Which of 14 films with (101) faces comes to a work function of 3.200 eV, within 0.060 eV, was determined through successive r2SCAN calculations in the unnamed code, one candidate per run.

Earlier calculations give the mean nearest-neighbour distance for each candidate, as shown below.

<table>
<tr><th>candidate</th><th>crystal structure</th><th>film</th><th>mean nearest-neighbour distance (Å)</th></tr>
<tr><td>La2BiTe(101)</td><td>I4_1/amd</td><td>11.6 Å</td><td>3.18</td></tr>
<tr><td>ThBiSe(101)</td><td>P4/nmm</td><td>11.6 Å</td><td>3.04</td></tr>
<tr><td>Cu2PS4(101)</td><td>I-42m</td><td>13.8 Å</td><td>2.10</td></tr>
<tr><td>V8Au(101)</td><td>I4/mmm</td><td>8.7 Å</td><td>2.44</td></tr>
<tr><td>TaSn2(101)</td><td>I4/mcm</td><td>10.8 Å</td><td>2.81</td></tr>
<tr><td>Ti4AlRu5(101)</td><td>P4/mmm</td><td>11.9 Å</td><td>2.52</td></tr>
<tr><td>Ti5Ru4W(101)</td><td>P4/mmm</td><td>9.0 Å</td><td>2.55</td></tr>
<tr><td>W2B(101)</td><td>I4/mcm</td><td>5.4 Å</td><td>2.29</td></tr>
<tr><td>ScCo2Sn3(101)</td><td>–</td><td>8 Å, Sc at the surface</td><td>2.56</td></tr>
<tr><td>Zr2Fe(101)</td><td>I4/mcm</td><td>8.3 Å</td><td>2.52</td></tr>
<tr><td>Zr2Ta10Si3(101)</td><td>–</td><td>10 Å, Zr at the surface</td><td>2.60</td></tr>
<tr><td>Ni4Mo(101)</td><td>I4/m</td><td>8.9 Å</td><td>2.43</td></tr>
<tr><td>Ti5Sn2Sb8(101)</td><td>–</td><td>11 Å, Sn at the surface</td><td>2.79</td></tr>
<tr><td>Th2Ga(101)</td><td>I4/mcm</td><td>9.1 Å</td><td>3.05</td></tr>
</table>

For films with (101) faces, earlier calculations indicate that the work function is mostly smaller where the mean nearest-neighbour distance is larger. The search made use of this.

The initial candidate, Ti5Sn2Sb8(101), has a calculated work function of 4.113 eV.

The result lies above the target, and the search moves to a larger mean nearest-neighbour distance. For La2BiTe(101) (3.18 Å) the calculation yields 3.197 eV.

This crystal is therefore the one that was sought, and the search ended there.